We determine the biaxial strain in the plane normal to [001] at which the volume per atom of Ag2O (Pn-3m) reaches 18.45 Å³, within 0.01 Å³, using PBE calculations in the unnamed plane-wave code. Calculations are available only at -3, -2.4, -1.8, -1.2, -0.6 and 0 %.

The calculation at 0 %, the starting point, gives 18.58 Å³. It is known that stretching a crystal usually gives it more volume. As the result was too high, the search moved to -1.8 % and obtained 18.51 Å³.

A straight line through the two most recent points meets the target near -3.34 %. The run at -3 %, the nearest possible setting, yields 18.45 Å³. This result lies within the tolerance, which ends the search after three runs.